## Finding the share of P replaced by As that gives Au2P3 (C2/m) a target lattice parameter a

At which share of P replaced by As does the lattice parameter a of Au2P3 (C2/m) reach 6.059 Å, within 0.007 Å? Calculations with PBEsol in Quantum ESPRESSO answer this. Calculations are available only at the following settings: 0, 16.7, 66.7, 83.3 and 100 %.

At 100 %, the result is 6.106 Å. Starting at an extreme setting gave a value above the target. The remaining candidates therefore all lie on one side, and 66.7 % is tried next. The result is 6.041 Å. From the last two runs, a linear estimate gives about 76 %. The closest available setting, 83.3 %, yields 6.075 Å. No setting meets the tolerance. The target of 6.059 Å lies between the results for the neighbouring settings 66.7 % and 83.3 %, but neither is close enough. The nearer one is 83.3 %, with 6.075 Å. A straight line between the two results reaches the target at about 75 %.